# Elastic constant C44 among crystals of the CsCl type

Which of 13 crystals of the CsCl type has an elastic constant C44 of 31.9 GPa, within 4.0 GPa? The elastic constant C44 is calculated with LDA in Quantum ESPRESSO, one candidate at a time.

For each candidate, the mean nearest-neighbour distance is known from earlier calculations:

```
candidate  mean nearest-neighbour distance (Å)
AlPd                                     2.613
YHg                                      3.139
LaTl                                     3.356
YZn                                      3.005
AlCo                                     2.420
NbMo                                     2.748
AlRh                                     2.555
TiFe                                     2.499
TiRu                                     2.617
AlIr                                     2.573
ScPt                                     2.796
KCl                                      3.141
LiMg                                     2.905
```

For crystals of the CsCl type, earlier results indicate that the elastic constant C44 is mostly lower where the mean nearest-neighbour distance is larger. The choice of candidates follows this trend. We start with TiRu: 94.1 GPa. To bring the value down, LiMg is chosen for its larger mean nearest-neighbour distance of 2.905 Å. It yields 31.1 GPa. This crystal meets the target of 31.9 GPa, and the search stops here.